Matching a target elastic constant C44 within crystals of space group P-3m1

I look for an elastic constant C44 of 74.39 GPa, within 3.00 GPa, among 9 crystals of space group P-3m1. Each candidate is calculated separately with PET-OMAD-S in UPET. Earlier calculations give the mean nearest-neighbour distance of each candidate:

| candidate | mean nearest-neighbour distance (Å) |
|---|---|
| RbAu3Se2 | 2.645 |
| HfW2N3 | 2.160 |
| CsAu3Se2 | 2.653 |
| CaAl2Si2 | 2.600 |
| LaSc2N3 | 2.324 |
| LaGa2N3 | 2.231 |
| KAu3Se2 | 2.640 |
| CaCd2As2 | 2.758 |
| LaIn2N3 | 2.388 |

Previous results for crystals of space group P-3m1 link mean nearest-neighbour distance and elastic constant C44. Those with a larger mean nearest-neighbour distance mostly have a lower elastic constant C44, and I choose on that basis. Starting with RbAu3Se2: 11.09 GPa. That is below the target. Next is LaIn2N3, with a smaller mean nearest-neighbour distance of 2.388 Å. Result: 74.23 GPa. This crystal fits, which ends the search.